Which of 11 crystals of three elements has a formation energy of -1.98 eV/atom, within 0.09 eV/atom? To find out, the formation energy is calculated for one candidate at a time with PBE in ABINIT.

Before the search begins, it helps to recall the mean nearest-neighbour distance of each candidate, which earlier calculations have already provided. These values are given in the following table.

| candidate | mean nearest-neighbour distance (Å) |
|---|---|
| CaSnO3 (cubic perovskite) | 2.20 |
| CaLi2I4 (P-42m) | 2.84 |
| BaSnO3 (cubic perovskite) | 2.26 |
| Ca2NF (P-3m1) | 2.46 |
| Zn2AuPd (Heusler) | 2.71 |
| Zr2HfB6 (R-3m) | 2.06 |
| AlSbP2 (R3m) | 2.44 |
| TiTa3C4 (P4/mmm) | 2.19 |
| BaTiO3 (R3m) | 2.05 |
| TaAlO4 (P-4m2) | 1.91 |
| Li2SiO3 (Cmc2_1) | 1.74 |

In earlier results for crystals of three elements, a larger mean nearest-neighbour distance has mostly been accompanied by a higher formation energy. We use this trend to decide which of the candidates to examine.

For the first candidate, Li2SiO3, the formation energy is found to be -2.52 eV/atom. Because the last value is too low, the next candidate should have a larger mean nearest-neighbour distance. BaTiO3, at 2.05 Å, is chosen and yields -3.10 eV/atom. Contrary to the rule of thumb, BaTiO3 takes us further from the target. The mean nearest-neighbour distance evidently does not decide everything, and we carry on. Since the value lies below the target, we turn to a crystal with a larger mean nearest-neighbour distance, namely AlSbP2 with 2.44 Å, and obtain -0.09 eV/atom. From the last two points, a straight line reaches the target at a mean nearest-neighbour distance of about 2.20 Å. We therefore calculate CaSnO3, whose mean nearest-neighbour distance of 2.20 Å is closest, and obtain -2.01 eV/atom. With that, the search is over, since this crystal matches the target within the tolerance after four runs.